**Search over share of Cr replaced by Al for a target band gap in Cr2CdS4 (spinel)**

Goal: a band gap of 2.99 eV (within 0.08 eV) for Cr2CdS4 (spinel), reached by changing the share of Cr replaced by Al. Calculations were done with r2SCAN+rVV10 in the unnamed code. The possible settings were 0, 25, 50, 75 and 100 %, and runs were restricted to these.

Starting at 50 %, we obtained 1.67 eV. The value fell short of the target. To find the direction, we added a run at 0 % and obtained 1.28 eV. This moved away from the target. We went to the other side, to 100 %, and got 2.97 eV. This was close enough to 2.99 eV, which ended the search after three runs.